I want the share of Zn replaced by Hg that brings the lattice parameter b of ZnSe (wurtzite) to 7.33 Å, within 0.03 Å, and I find it through Stillinger-Weber calculations in LAMMPS 22 Jul 2025. The available settings are 0, 25, 50, 75 and 100 %. I cannot run the calculation at any other value.

Starting at 0 %, I get 6.94 Å.

Run one was made at the extreme setting and fell short of the target. With the remaining settings all on one side, 25 % came next. Its result was 7.07 Å.

Drawing a straight line through the last two points, I expect the target at about 75 %. The run at 75 %, the nearest setting, gives 7.34 Å.

The value is within the tolerance, which completes the search in three runs.

I collect all of the runs in the following table, in the order in which they were made.

```
share replaced (%)  b (Å)
0                    6.94
25                   7.07
75                   7.34
```